It is to be determined which of 13 crystals of space group P-6m2 reaches a maximum zone-centre phonon frequency without LO shift of 180 cm⁻¹, with a tolerance of 10 cm⁻¹. The calculations are run one candidate at a time in UPET, with PET-OMat-S. The mean atomic mass is already known for each candidate and is listed below.

<table>
<tr><th>candidate</th><th>mean atomic mass (u)</th></tr>
<tr><td>Mn6GaSn</td><td>64.76</td></tr>
<tr><td>Y2Sc2Si3</td><td>50.28</td></tr>
<tr><td>Cd3BiAs2N</td><td>101.44</td></tr>
<tr><td>NaSmNi4Si2</td><td>58.04</td></tr>
<tr><td>Al7Ni</td><td>30.95</td></tr>
<tr><td>ScZrInC</td><td>65.75</td></tr>
<tr><td>Sc2Ni2I3N3</td><td>63.00</td></tr>
<tr><td>NiCu11</td><td>63.14</td></tr>
<tr><td>PtRu5</td><td>116.74</td></tr>
<tr><td>InNi3Bi</td><td>99.98</td></tr>
<tr><td>FeCo2Pd</td><td>70.03</td></tr>
<tr><td>ZrNbN2</td><td>53.04</td></tr>
<tr><td>Ag2AuPd</td><td>129.78</td></tr>
</table>

Previous calculations on crystals of space group P-6m2 mostly show a lower maximum zone-centre phonon frequency without LO shift for those with a higher mean atomic mass. The search was guided accordingly.

The search is started with Cd3BiAs2N. Its maximum zone-centre phonon frequency without LO shift is found to be 337 cm⁻¹. The result is above the target. Ag2AuPd, whose mean atomic mass is higher (129.78 u), is calculated next, and 179 cm⁻¹ is obtained. The search is complete at this point. The crystal sought is this one, found after two runs.